At what strain along [11-20] under uniaxial stress does Sc2AsTe (R-3m) reach a mean nearest-neighbour distance of 2.7910 Å, within 0.0006 Å? To find out, I run calculations with CHGNet 0.3.0 in the chgnet package. The calculations can be set up at 0, +1, +2 and +3 %, and at no other settings.

I start at 0 %, which gives 2.7944 Å. The starting point was the extreme setting, and the value it produced was too high. Because no setting lies further out, the remaining candidates are all on one side. Running +1 % gives 2.7913 Å. That is close enough to the target of 2.7910 Å, and the search stops after two runs.